**Search of crystals that contain oxygen for a wanted density**

To find a crystal among 8 crystals that contain oxygen with a density of 10.867 g/cm³ (within 0.100 g/cm³), I calculated candidates one at a time using r2SCAN in the unnamed plane-wave code. Below is the mean atomic mass of each candidate, which is known in advance.

| candidate | mean atomic mass (u) |
|---|---|
| HfO2 (fluorite) | 70.2 |
| Hf2NbGaO8 (I-4) | 54.0 |
| Ba2TiRuO6 (Fm-3m) | 52.0 |
| MgZnCdO3 (P3m1) | 41.7 |
| Ca2In2O5 (I4/mmm) | 43.3 |
| ScAl2InCd2O8 (Pm) | 40.5 |
| HfV3O8 (Immm) | 38.3 |
| SrCaZrTiO6 (P-42_1m) | 36.3 |

To pick the next candidate, it helps that earlier results for crystals that contain oxygen show the density mostly rising with the mean atomic mass: a higher mean atomic mass tends to mean a higher density.

1. A first run on Ba2TiRuO6 yields 6.756 g/cm³.
2. The value falls short, so the choice falls on HfO2, which has a higher mean atomic mass of 70.2 u. It gives 10.801 g/cm³.

So HfO2 does it, giving 10.801 g/cm³, after two runs.